AlIn3N4 (Pm): finding the biaxial strain in the (001) plane for a given mean nearest-neighbour distance

Task: determine the biaxial strain in the (001) plane for which the mean nearest-neighbour distance of AlIn3N4 (Pm) equals 2.0131 Å to within 0.0020 Å, using PET-OMAD-S calculations in UPET. We may carry out runs at -3, -1.5, 0, +1.5 and +3 % and at no intermediate or additional settings.

We start at 0 % and obtain 2.0224 Å. The value so far is too high. Since stretching a crystal usually moves its atoms apart, the next setting to try is -3 %, which gives 2.0024 Å. Linearly, the target would lie at about -1.4 %. The closest setting available is -1.5 %. It gives 2.0117 Å. The result agrees with the target of 2.0131 Å within the tolerance, so no further runs are needed.